**Screening crystals of four elements by effective hole mass**

Which of these 13 crystals of four elements has an effective hole mass of 0.411 mₑ, give or take 0.060 mₑ? We work through them one by one with PBE+D3 runs in SIESTA.

For a start, here is the band gap of each candidate from earlier calculations.

| candidate | structure | band gap (eV) |
|---|---|---|
| BeGeAsP | I2_12_12_1 | 0.75 |
| Mg2SiSnP4 | I-4 | 1.63 |
| Al8Te3Se3S2 | Pm | 1.03 |
| In2Ag3BiO6 | C2/m | 1.73 |
| Mg2SiGeN4 | Pc | 3.30 |
| Ga2In3AsP4 | R3m | 0.41 |
| MgZnCd2S4 | P222_1 | 1.96 |
| Mg6TeSeS4 | R3 | 2.70 |
| Al3InSb2As2 | Cmm2 | 0.56 |
| Mg2ZnCd3O6 | Cm | 0.69 |
| AlGaInP3 | Cm | 1.11 |
| ZnCd5Se4S2 | P3m1 | 0.85 |
| Al3InAs2P2 | R3m | 1.46 |

Among crystals of four elements, a larger band gap mostly goes with a larger effective hole mass in earlier results. We use that to guide the choice.

1. We started with ZnCd5Se4S2. Its effective hole mass comes out at 0.312 mₑ.
2. Too low, so we chose Al8Te3Se3S2, with a larger band gap of 1.03 eV. It gives 0.331 mₑ.
3. Going by a linear estimate, the target sits at a band gap of about 1.79 eV. We ran In2Ag3BiO6 (1.73 eV), the closest left, and got 1.672 mₑ.
4. Linear estimate: a band gap of about 1.07 eV. The nearest remaining candidate is AlGaInP3 at 1.11 eV, which gives 0.284 mₑ.
5. From a straight line through the last two results, we'd want a band gap near 1.17 eV. Al3InAs2P2 comes nearest (1.46 eV) and gives 0.262 mₑ.
6. Not what the rule of thumb predicted: Al3InAs2P2 is further off. Band gap isn't everything here. On to the next. Since the value lies below the target, Mg2SiSnP4 is chosen for its larger band gap of 1.63 eV. It yields 0.388 mₑ.

This one fits 0.411 mₑ within the tolerance, so the search ends here after six runs.